## Finding the strain along [0001] under uniaxial stress that gives Co3PtSnS2 (R-3m) a chosen uniaxial stress

The aim is to find the strain along [0001] under uniaxial stress that brings the uniaxial stress of Co3PtSnS2 (R-3m) to -2.5 GPa, to within 0.2 GPa. Calculations use PBEsol in GPAW. The available settings are -1.6, -0.8, +0.8 and +1.6 %, and runs are limited to these.

First, at +1.6 %: 2.3 GPa. So far the result is too high. Given that more stretching needs more tensile stress, -0.8 % is the natural next step, and it gives -1.3 GPa. Drawing a straight line through the last two points puts the target near -1.60 %. We run the closest available setting, -1.6 %, and get -2.6 GPa. This lies within the tolerance of the target, so the search ends after three runs.